Among 10 crystals that contain yttrium, we search for one whose bulk modulus is 52.6 GPa within 5.0 GPa. The candidates are calculated one by one with PET-OMAD-S, using UPET 0.3.1.

For each candidate, the mean nearest-neighbour distance from earlier calculations is listed here.

```
candidate   structure  mean nearest-neighbour distance (Å)
LuYTl6         P4/mmm                                 3.29
YScAlN3          P2/m                                 2.18
YAl2Ga3N6          Cm                                 1.93
YB2            P6/mmm                                 2.16
Y3Sc2GaN6        P3m1                                 2.30
Y3Mg3Ag2Hg       Amm2                                 2.89
YSc2In3N6        I4mm                                 2.26
YZn5           P6/mmm                                 2.63
Y3Zn2Ag         P-3m1                                 3.04
Y3Mg2In         P-3m1                                 3.19
```

In crystals that contain yttrium, as earlier results show, the bulk modulus mostly decreases as the mean nearest-neighbour distance becomes larger. This served as our guide in the search.

1. The first candidate is YZn5, and its bulk modulus comes out as 88.2 GPa.
2. Since the value is too high, the next choice is Y3Mg3Ag2Hg, with a larger mean nearest-neighbour distance of 2.89 Å. Its result is 54.4 GPa.

Since this crystal meets the target, we stop here.